At what uniaxial strain along z is the pressure of Pd (fcc) equal to -2.6 GPa, within 0.2 GPa? r2SCAN calculations in the unnamed code give the answer. The search is limited to +0.5, +1, +1.5, +2, +2.5 and +3 %, as runs at other settings are not possible.

A run at +1 % yields -1.8 GPa. +2 % comes next, because stretching a crystal lowers the pressure in it and the value so far is too high. It gives -3.4 GPa. A linear estimate from the last two runs puts the target near +1.50 %. The closest setting, +1.5 %, gives -2.6 GPa. This is within the tolerance of the target, so the search ends.